# Sheets that contain oxygen with a given electron affinity

Which of 14 sheets that contain oxygen has an electron affinity of 5.41 eV, within 0.20 eV? The electron affinity is calculated for one candidate at a time with HSE06@PBE in GPAW 26.7.0. Structures had previously been relaxed with PBE+D3(BJ). The table lists the band gap of each candidate as obtained in earlier calculations.

| candidate | form | band gap (eV) |
|---|---|---|
| SnO | 3 layers | 2.470 |
| ZrHfO4 | 2 layers | 6.304 |
| HgSO4 | 2 layers | 3.675 |
| AgNO2 | 3 layers | 2.123 |
| BiClO | 3 layers | 3.636 |
| NbI2O | 2 layers | 1.608 |
| Nb2O5 | single layer | 4.817 |
| MgH2O2 | 2 layers | 5.025 |
| Li4I2O | 3 layers | 5.440 |
| AgSO3F | 2 layers | 3.943 |
| Si2CO2 | single layer | 3.946 |
| ZrP2H2O6 | single layer | 6.421 |
| CaCdH4O4 | single layer | 4.442 |
| CdBiClO2 | 2 layers | 4.067 |

Candidates are selected according to a trend among sheets that contain oxygen: earlier results show that a larger band gap mostly goes with a smaller electron affinity.

1. Calculation begins with BiClO, whose electron affinity is 4.59 eV.
2. Since the value is too low, AgNO2 follows, with its smaller band gap of 2.123 eV. The result is 5.39 eV.

This crystal is therefore the one sought, and the search ends.